Using the unnamed code at the PBE level, we search for the biaxial strain in the (0001) plane at which HoB2 (P6/mmm) attains an in-plane stress of 6.6 GPa, to within 0.7 GPa. No settings other than -2, -1, +1 and +2 % were included in the calculations.

The search begins at -1 %, where the value is -3.7 GPa. The present value is too low. Because more stretching needs more tensile stress, the appropriate next setting is +1 %, and this yields 3.6 GPa. A straight line through the last two runs reaches the target at approximately +1.8 %. The nearest available setting, +2 %, gives 6.9 GPa. The target is reproduced within the tolerance, and the search terminates at this point.